### Selection of a crystal with a target formation energy from crystals that contain yttrium

The aim is to identify which of 9 crystals that contain yttrium has a formation energy of -3.2122 eV/atom within 0.1000 eV/atom. Candidates are calculated one after another with PBE in VASP.

The mean nearest-neighbour distance of each candidate, known from earlier calculations, is listed below.

| candidate | mean nearest-neighbour distance (Å) |
|---|---|
| Y2O3 (C2/m) | 2.24 |
| LuYBiAs (R3m) | 2.95 |
| Y2MgAu2Sn (P3m1) | 2.87 |
| Y4Mg2Ni2CuAg (Amm2) | 2.80 |
| Y3AlIn2N6 (P4mm) | 2.23 |
| La2YScO6 (Pm) | 2.16 |
| YScAl2N4 (R-3m) | 2.17 |
| Y2Sc3GaN6 (Cm) | 2.23 |
| YTiO3 (P6_3/mmc) | 2.06 |

Earlier results for crystals that contain yttrium show that those with a larger mean nearest-neighbour distance mostly have a higher formation energy. This is used to guide the choice of candidates. A first calculation is made for YScAl2N4, yielding -1.3443 eV/atom. This result is above the target, so a crystal with a smaller mean nearest-neighbour distance is taken next: YTiO3, whose mean nearest-neighbour distance is 2.06 Å. It gives -3.2210 eV/atom. This crystal is therefore accepted as the one looked for, and the search is concluded.